We look for the thickness of a film with (110) faces at which ZnS (zinc blende) has a minimum direct gap of 2.859 eV, within 0.020 eV. All runs use r2SCAN in the unnamed plane-wave code. Only the settings 3.9, 7.7, 11.6 and 15.4 Å are available for runs.

We start at 3.9 Å and obtain 3.331 eV. Since the first run, at an extreme setting, came out too high, settings on only one side are left. Next: 11.6 Å, giving 2.911 eV. Right direction, too short a step. We continue to 15.4 Å and get 2.861 eV. This is within tolerance of the target, so the search ends.